Which of 11 crystals that contain aluminium has a formation energy of -0.8293 eV/atom, within a tolerance of 0.0300 eV/atom? To answer this, the formation energy is computed for each candidate in turn with PBE in SIESTA 5.4.2. The following table lists the candidates together with their mean atomic mass, which is already known.

```
candidate,structure,mean atomic mass (u)
AlIn5N6,Cm,57
Al3Co2Rh,P-3m1,50
Ti5Al2C3,R-3m,33
Al3Mo,I4/mmm,44
Al2SnPbO6,Pmm2,48
TiAl2CoAg2,Amm2,63
Al3NiPt,P3m1,67
KSrAl7Ge,P4mm,39
Al3Ga2BSb6,P3m1,80
Al4AsP3,Amm2,34
Ba3Hf3Al2C2,P-4m2,103
```

In crystals that contain aluminium, a higher mean atomic mass has usually been associated with a higher formation energy. This observation, limited to crystals that contain aluminium, guides the order in which candidates are examined.

1. The initial candidate, Al3Mo, gives a value of -0.2618 eV/atom.
2. The value lies above the target. The next candidate is therefore Ti5Al2C3, with a lower mean atomic mass of 33 u, and its calculation yields -0.8097 eV/atom.

With this value the search is complete, as this crystal meets the requirement.